Memo: net spin moment per atom requirement and candidate selection among films that contain cobalt

To find which of 8 films that contain cobalt reaches a net spin moment per atom of 1.09 μB (within 0.03 μB), candidates were run one by one with LDA in the unnamed plane-wave code. Earlier calculations give the density of states near the Fermi level for every candidate, as listed below.

```
candidate         crystal structure                    film  DOS within 0.2 eV of the Fermi level (states/eV per atom)
Co2Ni2Pd(110)                  I4mm                   5.3 Å                                                        1.4
FeCo2Pt3(11-20)                   –  8 Å, Fe at the surface                                                        1.2
Fe3CoB2(110)                   Fmm2                   5.3 Å                                                        0.9
Co2NiPt3(11-20)                   –  8 Å, Ni at the surface                                                        1.4
CoPt(11-20)                    R-3m                   5.3 Å                                                        1.3
Fe3CoNiPt(11-20)               P3m1                   7.9 Å                                                        1.0
FeCo2Pt(010)                   C2/m                   6.4 Å                                                        1.2
Co2Pt3Ir(11-20)                   –  8 Å, Ir at the surface                                                        1.5
```

As earlier results for films that contain cobalt show, a higher density of states near the Fermi level usually means a smaller net spin moment per atom. Candidates are chosen with this in mind.

First up is Fe3CoNiPt(11-20), at 1.75 μB.

Next, Co2Ni2Pd(110), picked for its higher density of states near the Fermi level of 1.4 states/eV per atom because the last value was too high. It returns 1.06 μB.

The crystal meets the requirement, so no further candidates are checked. Total: two runs.